Among 8 crystals of space group F-43m that contain ruthenium, which one has a mean nearest-neighbour distance of 2.5119 Å, within 0.0200 Å? HSE06 calculations in the unnamed plane-wave code are run for one candidate at a time.

The mean atomic mass is known for all candidates and is given here.

| candidate | mean atomic mass (u) |
|---|---|
| NbRuMo2 | 96.47 |
| BaCaRuBO6 | 38.53 |
| BaCaInRuO6 | 48.93 |
| Fe2RuSn | 82.87 |
| TiCu4Ru | 67.19 |
| BaCaAlRuO6 | 40.15 |
| BaCaGaRuO6 | 44.42 |
| FeCoRuGe | 72.12 |

Trend for crystals of space group F-43m that contain ruthenium: higher mean atomic mass, mostly larger mean nearest-neighbour distance. Used to guide the search.

BaCaGaRuO6 is calculated first. It gives 2.1056 Å. That is too low. So the next candidate has a higher mean atomic mass: FeCoRuGe, with 72.12 u. It gives 2.5407 Å. A straight line through the last two points meets the target near a mean atomic mass of 70.29 u. Among those left, TiCu4Ru is nearest with 67.19 u. Its result is 2.5133 Å. This is the crystal searched for. The search ends.